### Finding the strain along [1-100] under uniaxial stress that gives NaCoO2 (R-3m) the uniaxial stress we want

Suppose we want the uniaxial stress of NaCoO2 (R-3m) to be 1.2 GPa, give or take 0.3 GPa. What strain along [1-100] under uniaxial stress is needed? Calculations with WC, using SIESTA 5.4.2, will tell us. Only the following settings are available for the runs: -1, -0.5, +0.5 and +1 %.

The first run, at +1 %, gives 2.6 GPa. With the value currently too high, we can use the fact that more stretching needs more tensile stress. This points us to -0.5 %, which gives -1.4 GPa. A linear estimate from the last two runs points to about +0.47 %. The nearest setting we can use is +0.5 %, and it gives 1.3 GPa. The result is close enough to the target value of 1.2 GPa, so no further runs are needed.

To sum up, the following table gathers the runs described so far, listed in the order in which they were done.

| strain (%) | uniaxial stress (GPa) |
|---|---|
| 1 | 2.6 |
| -0.5 | -1.4 |
| 0.5 | 1.3 |